# Finding the biaxial strain in the (100) plane at which Nb2Ge2BiSb (P4mm) reaches a target in-plane stress

Calculations with PBEsol in VASP are used to determine the biaxial strain in the (100) plane at which the in-plane stress of Nb2Ge2BiSb (P4mm) equals 1.73 GPa, within a tolerance of 0.40 GPa. Only the settings -1.6, -0.8, +0.8 and +1.6 % can be used in the calculations.

We begin at -1.6 % and obtain -4.05 GPa. It is known that more stretching needs more tensile stress. With the present value too low, the search therefore continues with -0.8 %, and the result is -1.98 GPa. According to a straight line through the last two points, the target lies at roughly +0.63 %. At +0.8 %, the nearest available setting, the value is 1.85 GPa. The result falls within the tolerance, and the search stops after three runs.